### Finding the pressure that gives TaSbO5 (I4mm) a chosen minimum direct gap

The task is to find the pressure at which TaSbO5 (I4mm) has a minimum direct gap of 2.061 eV, to within 0.004 eV. The calculations use PBEsol in VASP 6.6.1. Only the following settings are available for runs: 0, 2, 4 and 8 GPa.

We begin at 0 GPa and obtain 1.932 eV.

An initial calculation at the limit of the range gave a value below the target. Only settings in one direction are therefore left, and 4 GPa follows with 2.050 eV.

The change was in the right direction but too small. Going further, to 8 GPa, we find 2.059 eV.

That is within the tolerance, and the search is complete.